In this example we ask which of 9 films that contain vanadium has a surface energy of 1.60 J/m², within 0.07 J/m². The surface energy is calculated for one candidate at a time, using PET-MAD-S 1.6 in UPET. Earlier calculations have already given the mean nearest-neighbour distance of every candidate. These values are collected in the following table.

| candidate | crystal structure | film | mean nearest-neighbour distance (Å) |
|---|---|---|---|
| Ta2VC3(010) | Immm | 10.9 Å | 2.11 |
| V3Si4As2(001) | C222 | 19.3 Å | 2.45 |
| TiVCN(110) | P4/mmm | 4.1 Å | 2.01 |
| V2Al5(100) | P4/mbm | 9.0 Å | 2.60 |
| Ta2VSi6(001) | C222 | 19.4 Å | 2.51 |
| VSi2(0001) | P6_222 | 6.4 Å | 2.46 |
| Ta2V(110) | I4/mmm | 6.7 Å | 2.65 |
| NaVO3(001) | C2/c | 8.3 Å | 1.81 |
| NbVO5(010) | Cm | 3.7 Å | 1.74 |

To choose among the candidates, we can draw on earlier results for films that contain vanadium. In these, crystals with a larger mean nearest-neighbour distance mostly have a higher surface energy.

We begin with VSi2(0001). Its surface energy comes out as 2.35 J/m². We are above the target, so we look for a smaller mean nearest-neighbour distance. The choice falls on Ta2VC3(010), with 2.11 Å, which gives 1.56 J/m². With this result we have found the crystal we were looking for, and no further candidates need to be examined.